To find the biaxial strain in the (0001) plane that brings the density of SiSe2 (CdI2 type) to 4.962 g/cm³ within 0.010 g/cm³, runs with MACE-MPA-0+D3(BJ) in MACE 0.3.16 are made at several settings. Runs could be performed at 0, +0.75, +1.5 and +2.25 % and at no other settings.

A first calculation at 0 % gives 4.981 g/cm³. Here the value was too high, and stretching a crystal usually lowers its density. The next setting chosen on that basis was +0.75 %, giving 4.929 g/cm³. For the neighbouring settings 0 % and +0.75 %, the results fall on either side of 4.962 g/cm³ and both lie outside the tolerance. 0 % is the closer, with 4.981 g/cm³. A straight line between the two results meets the target at about +0.27 %.